Tuning the density of SrAu2 (P6/mmm) by biaxial strain in the (0001) plane

The aim is to find the biaxial strain in the (0001) plane at which the density of SrAu2 (P6/mmm) reaches 10.156 g/cm³, within 0.005 g/cm³. This is determined with PBE calculations in GPAW. Runs are available at -1.5, -1, -0.5 and 0 % and at no intermediate or further settings.

The first calculation is done at 0 % and gives 10.112 g/cm³. So far the result is too low. From physics, stretching a crystal usually lowers its density. Accordingly, −1 % was run next, and it gave 10.193 g/cm³. The straight line through the two most recent results crosses the target at about −0.54 %. At −0.5 %, the nearest setting available, the result is 10.159 g/cm³. This is within the tolerance, so the search ends after three runs.